Our task is to find the biaxial strain in the (10-10) plane that brings the density of ZnSiN2 (P3m1) to 4.896 g/cm³, within 0.010 g/cm³. Each trial is a calculation with PBEsol, run in VASP. Runs can only be made at -1, 0, +1 and +2 %.

At +2 %, the starting point, the value comes out as 4.697 g/cm³.

Here the result is too low. Since stretching a crystal usually lowers its density, we can tell where to look rather than guess. The next run uses +1 %, and it yields 4.761 g/cm³.

The last two runs define a straight line. It meets the target at about -1.1 %, so we take the nearest setting, -1 %. The result is 4.889 g/cm³.

We are now within the tolerance, and the search is complete.